The question is which biaxial strain in the (001) plane gives Co6NiPd (Pm) a density of 10.227 g/cm³, within 0.040 g/cm³. Runs at several settings with PET-OMat-S in UPET answer it. For reference, the available settings are -4.5, -3, -1.5 and 0 %, and no others.

We begin at 0 %, which gives 9.366 g/cm³. It is known that stretching a crystal usually lowers its density. With the current value too low, the next setting to try is −1.5 %, which yields 9.601 g/cm³. A linear estimate based on the two most recent runs points to about −5.5 %. Running at the nearest setting, −4.5 %, gives 10.220 g/cm³. This falls within the tolerance, so the search is complete.